For Mn3TeO6 (R-3), the aim is to find the biaxial strain in the (11-20) plane at which the volume per atom comes to 12.582 Å³ within 0.020 Å³. Calculations with PET-OMat-S, carried out in UPET, settle the matter. Runs are possible at no settings other than -2.25, -1.5, -0.75 and 0 %, so the question can be answered only to within the spacing of this set.

We begin at -1.5 %, where the calculation gives 12.472 Å³. It is known that stretching a crystal usually gives it more volume. With the current value too low, this fixes the side on which the search must continue, and the run with 0 % returned 12.680 Å³.

The last two runs, joined by a straight line, suggest that the target is reached at about -0.71 %. We therefore take -0.75 %, the nearest setting, and obtain 12.575 Å³. This meets the target 12.582 Å³ within the tolerance, which concludes the search after three runs.